**Which strain along [11-20] under uniaxial stress brings YScGaN3 (P3m1) to the target volume per atom?**

Using PET-MAD-S 1.6 in UPET 0.3.1, we look for the strain along [11-20] under uniaxial stress at which YScGaN3 (P3m1) has a volume per atom of 11.822 Å³, give or take 0.007 Å³. Calculations are only available at the following settings: -1, 0, +1 and +2 %.

Our first run is at 0 % and gives 11.714 Å³.

The value so far is too low. Since stretching a crystal usually gives it more volume, the next setting to try is +1 %, which gave 11.760 Å³.

A linear estimate based on the last two runs gives about +2.3 %. The closest available choice is +2 %, which yields 11.819 Å³.

That falls within the tolerance, which finishes the search after three runs.